Target: a mean nearest-neighbour distance of 2.478 Å for W3Se2S4 (single layer), within 0.002 Å, set by biaxial strain in its plane. Runs use MACE-MPA-0 in MACE 0.3.16. The accessible settings are limited to 0, +1.5, +3 and +4.5 %.

Starting at +3 % gives 2.467 Å. The current value is too low. It is known that stretching a crystal usually moves its atoms apart, so the search moves to +4.5 % and obtains 2.478 Å. This meets the target within the tolerance, and no further runs are needed.